**Ti3NbO8 (P2/m): volume per atom controlled by biaxial strain in the (010) plane**

Calculations with MACE-MPA-0, carried out in MACE, are used to find the biaxial strain in the (010) plane that brings the volume per atom of Ti3NbO8 (P2/m) to 11.265 Å³, within 0.020 Å³. Runs exist for -1, 0, +1 and +2 % only.

A first calculation at 0 % returns 11.130 Å³. The value so far is too low. Since stretching a crystal usually gives it more volume, the next setting is +2 %, on the side this points to. It gives 11.424 Å³. The last two runs, joined by a straight line, point to roughly +0.9 %. +1 % is the closest setting available and yields 11.271 Å³. Here the result is close enough to 11.265 Å³ to fall within the tolerance, which ends the search.